This section looks at the density of states near the Fermi level of CoO (R-3m). We look for the biaxial strain in the (0001) plane where it equals 0.865 states/eV per atom, within 0.004 states/eV per atom. All runs use PBEsol in GPAW. The runs are limited to -1, -0.5, 0, +0.5 and +1 %.

At -0.5 %, the first run gives 0.818 states/eV per atom.

The value is too low. With only one run, we do not know which direction helps. We try +0.5 % next and get 0.863 states/eV per atom. This is within the tolerance, and the search is finished.